Among 10 crystals that contain copper, one with a formation energy of −0.54 eV/atom, within 0.07 eV/atom, is wanted. Calculations with PBE in VASP treat one candidate at a time. For each candidate, the mean atomic mass is known in advance, as listed below.

| candidate | mean atomic mass (u) |
|---|---|
| ZrCdCu2 (Heusler) | 82.7 |
| V2Cu2O7 (C2/m) | 31.0 |
| LiCu3O8 (Amm2) | 27.1 |
| Al2Cu2TeSe3 (C2) | 68.2 |
| NiCu3Ru (I4mm) | 70.1 |
| CdCuW2O8 (P2) | 56.0 |
| Al2CuRu (Cmme) | 54.6 |
| Cu2HgSiSe4 (I-4) | 84.0 |
| Cu3PO4F3 (R3) | 31.1 |
| TaCu (P4/nmm) | 122.2 |

For crystals that contain copper, previous results link the two properties. A higher mean atomic mass usually comes with a higher formation energy. This guides the choice.

Starting with NiCu3Ru, we obtain 0.16 eV/atom. The next candidate, V2Cu2O7, has a lower mean atomic mass of 31.0 u, since the last result was too high. It gives −1.71 eV/atom. By a linear estimate from the last two results, the target corresponds to a mean atomic mass near 55.5 u. The closest remaining candidate is CdCuW2O8 (56.0 u), which yields −1.70 eV/atom. The value lies below the target. A higher mean atomic mass is called for, and Al2Cu2TeSe3, at 68.2 u, gives −0.55 eV/atom. With this result the target is met within the tolerance. This crystal is the answer, and the search took four runs.